The aim here is to find the pressure at which In2CuAg (Pmm2) has a lattice parameter a of 3.036 Å, to within 0.007 Å. The runs were done with LDA in CP2K. Calculations are available only at the following settings: 0, 4, 8 and 16 GPa.

At 4 GPa, the starting point, the result is 3.071 Å.

The value so far is too high. Since pressure usually shortens the lattice parameters, the next setting to try is 8 GPa, which gives 3.038 Å. That is close enough to the target of 3.036 Å, and the search ends.